Which of the crystals of three elements has the effective hole mass I am after

Using PBE in the unnamed code, I compute the effective hole mass of one candidate after another among 8 crystals of three elements until one is at 0.5 mₑ to within 0.1 mₑ. Earlier calculations give the following minimum direct gaps for the candidates:

```
candidate         minimum direct gap (eV)
Ga5In3N8 (P3m1)                     0.313
ZrSi3C4 (P3m1)                      0.908
TiCd2O4 (Pbam)                      1.467
GaIn4P5 (R3m)                       0.372
Zr2GeO6 (P-3m1)                     2.257
SrPb2F6 (I4/mmm)                    4.473
CdPb2F6 (I4/mmm)                    4.105
Zn6TeSe5 (P3m1)                     0.385
```

For crystals of three elements, earlier results suggest that when the minimum direct gap is larger, the effective hole mass is mostly larger as well. That guides my next pick.

Candidate 1 is SrPb2F6. Result: 5.2 mₑ. Too high. I moved to Ga5In3N8, whose minimum direct gap is smaller (0.313 eV), and got 0.3 mₑ. The linear estimate from the last two results is a minimum direct gap of about 0.483 eV. The closest remaining candidate is Zn6TeSe5, at 0.385 eV, which gives 0.3 mₑ. To bring the value up I chose ZrSi3C4, whose minimum direct gap of 0.908 eV is larger. Its result is 0.5 mₑ. Good enough: this crystal meets the target, and it took four runs.